At what share of Ge replaced by C does SiGeO4 (C222_1) have a mean nearest-neighbour distance of 1.4612 Å, within 0.0100 Å? Calculations with PBE in the unnamed code answer this. Of all possible settings, only 0, 25, 50, 75 and 100 % are covered by calculations.

At 25 %, the starting point, the result is 1.5961 Å. The result exceeds the target. To find the direction, a second run follows at 0 % and yields 1.6553 Å. Drawing a straight line through the two latest results puts the target near 82 %. At 75 %, the nearest setting, the result is 1.4821 Å. The last step went the right way but not far enough, so the next run goes further, to 100 %. It gives 1.4307 Å. Between 75 % and 100 %, which are neighbours among the available settings, the result passes through 1.4612 Å, yet neither run lands within the tolerance. The search ends with 75 % as the closest, at 1.4821 Å. Interpolating linearly gives about 85 %.